At which strain along [001] under uniaxial stress does the volume per atom of BaSrTi2O6 (P4/mmm) reach 12.72 Å³, within 0.01 Å³? Calculations with PET-OMat-S in UPET 0.3.1 answer this. The available runs use -0.5, 0, +0.5 and +1 %, and nothing lies in between.

The first run, at 0 %, gives 12.69 Å³. The current result is too low. Since stretching a crystal usually gives it more volume, the next run moves to +1 %, which gives 12.75 Å³. The last two runs, joined by a straight line, point to about +0.50 %. At +0.5 %, the nearest available setting, we find 12.72 Å³. That is close enough to the target of 12.72 Å³, and the search ends here.